This search looks for the strain along [001] under uniaxial stress that gives FeCoNi2 (Pmm2) a transverse strain of -0.14 %, within 0.03 %. Each run is a calculation with optB86b-vdW in VASP 6.6.1. Runs were possible at a fixed set of values, namely -1, -0.5, +0.5 and +1 %.

A first run at +1 % returns -0.29 %.

A known effect guides the next step: a crystal that is stretched in one direction usually shrinks across it. The value so far is too low. So the search moves to +0.5 %. That run gives -0.14 %.

This meets the target closely enough, and the search ends.